## Searching among crystals of four elements for a target minimum direct gap

We search among 15 crystals of four elements for a crystal with a minimum direct gap of 1.792 eV, within 0.100 eV. We calculate the minimum direct gap for one candidate at a time with PBEsol in GPAW.

We list the formation energy of all candidates, taken from earlier calculations, in the table below.

```
candidate     structure  formation energy (eV/atom)
MgSnSbP      I2_12_12_1                      -0.170
ZrHfGe2O6        P4/mmm                      -2.122
CsKPb2Cl6        P4/mmm                      -1.500
Cd2SiGeO6            R3                      -1.788
NaLaTiO4           I4mm                      -3.001
RbHClF             Ima2                      -1.836
Zr2HfGeS8          C222                      -1.109
Zn6Te3SeS2         P31m                      -0.527
Al3B3PN5             Cm                      -0.734
Mg2Zn2TeSe3          Pm                      -0.851
NbZn2BiN4            Pm                      -0.102
Sr2H2BrCl          P4mm                      -1.576
HfSi2GeO8         I-4m2                      -2.516
Na2YTe2F           Cmmm                      -1.650
Cs2TeBr3Cl3         R3m                      -1.338
```

The choice of candidates follows a trend seen in earlier results for crystals of four elements. In these, a higher formation energy usually comes with a smaller minimum direct gap.

The first candidate is Cd2SiGeO6, whose minimum direct gap comes out at 2.119 eV. A higher formation energy should lower the result, so we calculate Sr2H2BrCl, with -1.576 eV/atom, and find 3.680 eV. With Sr2H2BrCl, the value moves the wrong way, which shows that factors besides the formation energy matter. We proceed with further candidates. Since the result is too high, the next candidate has a higher formation energy. MgSnSbP (-0.170 eV/atom) gives 0.423 eV. A straight line through the last two results puts the target at a formation energy of about -0.761 eV/atom. Of the remaining candidates, Al3B3PN5 comes closest (-0.734 eV/atom) and gives 1.002 eV. A linear estimate from the last two results places the target near a formation energy of -1.504 eV/atom. The nearest remaining candidate, CsKPb2Cl6 with -1.500 eV/atom, yields 1.770 eV. The value matches the target of 1.792 eV within the tolerance, so this crystal ends the search after five runs.